For HfN (NiAs type), we search for the biaxial strain in the (0001) plane that gives an in-plane stress of -4.5 GPa within 0.6 GPa, calculating each setting with PBE in Quantum ESPRESSO 7.5. Keep in mind that calculations are available only at -1, -0.5, +0.5 and +1 %, so the answer has to be one of these settings.

Starting at +1 %, we find 6.0 GPa. So far the result is too high. Recall that more stretching needs more tensile stress. Following that, we try -0.5 % next and obtain -3.1 GPa.

We moved in the right direction but fell short, so the next run is at -1 %, further on. It gives -6.3 GPa. We have run out of settings. The results for -1 % and -0.5 %, two neighbours in the list, bracket the target of -4.5 GPa, but each misses it by more than the tolerance allows. The nearer one is -0.5 % with -3.1 GPa. Linear interpolation between the two suggests a value of about -0.72 % would hit the target.